## Dependence of the change in volume per atom of Re3B (Cmcm) on pressure

At what pressure does the change in volume per atom of Re3B (Cmcm) equal -1.1 % to within 0.2 %? This is determined by PBEsol calculations in GPAW. Runs can be performed at 5, 10, 15 and 20 GPa, and at no other setting.

At 15 GPa the calculation yields -3.5 %.

This is too low. A single run does not show the direction of change, so a second run is made at 5 GPa, giving -1.2 %.

With this result the target of -1.1 % is reached within the tolerance, and the search stops.